# Looking through crystals that contain phosphorus for a given volume per atom

The task is to find, among 10 crystals that contain phosphorus, one with a volume per atom of 9.86 Å³ (within 0.30 Å³). Candidates are calculated one by one using PBE in GPAW 26.7.0.

Already known for all candidates is the mean atomic mass, listed below.

```
candidate,structure,mean atomic mass (u)
Al3In3P2N4,P3m1,45.28
LaNi2P2,I4/mmm,63.65
NbP,P6_3/mmc,61.94
InCd3As2P,P-6m2,90.41
TaNbP2,P4/mmm,83.95
B3P2N,Imm2,18.06
Al5InAs2P4,Cm,43.62
Al4AsPN2,Amm2,30.23
Al3As2P,Cmc2_1,43.63
MnCdPI,P3m1,81.31
```

For crystals that contain phosphorus, the mean atomic mass and the volume per atom have mostly risen together in earlier results. So we pick candidates with that in mind. For NbP, the first candidate, the calculation gives 19.40 Å³. Since the result is too high, we turn to B3P2N, which has a lower mean atomic mass (18.06 u). It gives 9.70 Å³. That matches 9.86 Å³ within the tolerance, so this is our crystal.